The target is a transverse strain of 0.14 % for ReMoS4 (Pm), within 0.03 %, and the setting to find is the strain along [100] under uniaxial stress. The runs used r2SCAN+D3(BJ) in VASP. Runs are possible only at -1, -0.5, +0.5 and +1 %.

Starting at +1 % gives -0.26 %. The value so far is too low. Since a crystal that is stretched in one direction usually shrinks across it, the next run was +0.5 %, which gave -0.13 %. A straight line through the last two runs reaches the target at about -0.54 %. The nearest available setting is -0.5 %, which gives 0.14 %. That is within the tolerance of the target, so the search ends here.